Our question is this: which biaxial strain in the (100) plane brings the density of AlGaO3 (Cm) to 4.74 g/cm³, to within 0.01 g/cm³? To find out, we run calculations with MACE-MPA-0 in MACE 0.3.16. One practical point before we go on: calculations can be done only at -2.4, -1.6, -0.8 and 0 %.

For a start, we try 0 %, which gives 4.67 g/cm³. The current result is too low. We can use what we know, namely that stretching a crystal usually lowers its density, to pick −0.8 % as the next setting. It gives 4.71 g/cm³.

A linear estimate based on the last two runs points to about −1.40 %. At −1.6 %, the nearest available setting, the result is 4.74 g/cm³. This falls within the tolerance, so the search is finished.